Finding the biaxial strain in the (100) plane at which Cu2SeS (P3m1) reaches a target density

To answer at which biaxial strain in the (100) plane the density of Cu2SeS (P3m1) reaches 5.736 g/cm³ within 0.006 g/cm³, runs with PBEsol in GPAW 26.7.0 are carried out. Only the settings -3, -2, -1 and 0 % were available for the runs.

A first run is made at 0 % and gives 5.610 g/cm³. It is known that stretching a crystal usually lowers its density. With the present value too low, the next run therefore uses −1 %, which yields 5.650 g/cm³. Drawing a straight line through the last two results puts the target at about −3.1 %, so the next run is at −3 %, the nearest setting available. It gives 5.733 g/cm³. Here the tolerance is met, and the search stops after three runs in total.